Among 11 crystals of four elements, I looked for one with an effective hole mass of 0.25 mₑ (within 0.05 mₑ), calculating candidates one by one with PBEsol in the unnamed code.

The band gap of each candidate is known from earlier calculations and is listed below.

| candidate | band gap (eV) |
|---|---|
| Al3Ga5As4P4 (Cm) | 1.248 |
| AlGa2In2P5 (Cm) | 1.333 |
| KLuZnH6 (P3m1) | 0.867 |
| CaZnC2O6 (R-3) | 4.050 |
| SiGeSn2O8 (Cmm2) | 1.461 |
| ZnCdTeSe (R3m) | 0.645 |
| MgSn2TeO6 (Fm-3m) | 2.077 |
| Al2Ga3InP6 (Cm) | 0.524 |
| AlGa3InN5 (R3m) | 0.770 |
| GaCuSiSe4 (I-4) | 1.423 |
| ScAl2Ga3P6 (P3m1) | 1.047 |

Earlier results for crystals of four elements show that those with a larger band gap mostly also have a larger effective hole mass, and this is used to guide the choice of candidates. The first candidate is SiGeSn2O8, with a calculated effective hole mass of 1.47 mₑ. The value is too high. Moving to a smaller band gap, the next candidate was Al2Ga3InP6, with 0.524 eV, and it gave 0.27 mₑ. This crystal is therefore the one that was sought.